Target: a formation energy of 0.304 eV/atom within 0.030 eV/atom, among 9 crystals that contain copper. Each candidate was calculated individually with PBE using VASP. The following table lists the known mean atomic mass of each candidate.

```
candidate,structure,mean atomic mass (u)
Sc3CuTeSeS3,P-6,55.7
Er2Cr3Cu,Cmmm,92.3
MnCu7As4,Amm2,66.6
Cu6PdRhN2,P4/mmm,61.9
Pr2V3Cu9P7,Pm,58.3
Cu3Ag3Bi2,Pmm2,116.5
Cu3AsP,Cmme,59.3
AlCu3,P-3m1,54.4
CoNiCu,P3m1,60.4
```

The choice of candidates relied on earlier results for crystals that contain copper, in which the formation energy is mostly higher where the mean atomic mass is higher.

First, Cu3AsP was calculated. The result is 0.121 eV/atom.

The result is too low. The next candidate, MnCu7As4, has a higher mean atomic mass (66.6 u) and gives -0.008 eV/atom.

Contrary to the expected trend, the result for MnCu7As4 is further from the target. The mean atomic mass is therefore not all that counts. Further candidates were calculated. To raise the result, a candidate with a higher mean atomic mass was selected: Er2Cr3Cu, with 92.3 u. It gives 0.294 eV/atom.

With this result within the tolerance, the search is complete. It required three runs.